At which share of Rh replaced by Ag does the density of states near the Fermi level of Rh (fcc) reach 1.310 states/eV per atom, within 0.030 states/eV per atom? We answer this with PBEsol calculations in SIESTA. The calculations cover only the settings 0, 50, 75 and 100 %.

A first calculation at 75 % returns 0.747 states/eV per atom. The value falls short of the target, and one point alone gives no direction. We therefore run at 100 % and find 0.272 states/eV per atom. A straight line through the last two runs reaches the target at about 45 %. The nearest available setting is 50 %, and it gives 1.306 states/eV per atom. That meets the target: at 50 % the value is 1.306 states/eV per atom, after three runs.